## Finding a target elastic constant C11 among crystals of space group P-6m2 that contain molybdenum

There are 13 crystals of space group P-6m2 that contain molybdenum to choose from, and the goal is an elastic constant C11 of 127.5 GPa within 20.0 GPa. Candidates are calculated in turn with PET-OMat-S in UPET 0.3.1. For each candidate, the volume per atom from earlier calculations is as follows.

```
candidate  volume per atom (Å³)
Al9CdFeMo                 16.85
Ta5MoN6                   10.83
TiMo2N3                    9.98
Ti2MoSiC2                 11.97
WMoSb2                    20.11
WMoN2                     10.13
NbV4MoC6                   9.84
W3Mo2N5                   10.30
V5MoN6                     8.88
Ru3MoSi4                  13.77
KAgMo2C2                  15.53
Nb5MoN6                   10.78
NbCr4MoC6                  9.19
```

Among crystals of space group P-6m2 that contain molybdenum, a larger volume per atom has mostly gone with a lower elastic constant C11 in earlier results, so the next candidate is chosen accordingly.

I started with Nb5MoN6 and got an elastic constant C11 of 531.0 GPa. Too high. The next candidate is Al9CdFeMo, whose volume per atom is larger at 16.85 Å³, and it gives 135.2 GPa. That is within the tolerance, so this crystal is the one being looked for.